The goal is a mean nearest-neighbour distance of 2.7307 Å, within 0.0020 Å, for SiGe2Pb3 (P3m1). The setting to adjust is the pressure, and each run uses PBE in Quantum ESPRESSO. For this exercise, the available settings are limited to 0, 0.5, 1 and 1.5 GPa.

The search begins at 0 GPa, which gives 2.7545 Å.

So far the result is too high, and it is known that pressure usually brings the atoms closer together. The search therefore continues with 1 GPa and obtains 2.7319 Å.

This result lies within the tolerance, and the search ends here.